# Searching among crystals of space group Pm-3n for a crystal with a chosen volume per atom

Which of 11 crystals of space group Pm-3n has a volume per atom of 19.991 Å³, to within 0.300 Å³? The volume per atom is calculated for one candidate after another with r2SCAN in the unnamed code.

Known values of mean atomic mass for the candidates are collected below.

```
candidate  mean atomic mass (u)
Nb3Au                       119
Nb3Ga                        87
V3Si                         45
Nb3Bi                       122
V                            51
Ta3Ge                       154
V3Pt                         87
TiMo3                        84
Hf3Ge                       152
ZnPd3O4                      56
V3Pd                         65
```

Guiding the choice is a rule from earlier results for crystals of space group Pm-3n: a higher mean atomic mass mostly comes with a larger volume per atom. For the first candidate, TiMo3, the volume per atom comes out at 15.849 Å³. Too low. Next is Hf3Ge, whose mean atomic mass of 152 u is higher, with a result of 19.855 Å³. With this result the crystal that was looked for has been found.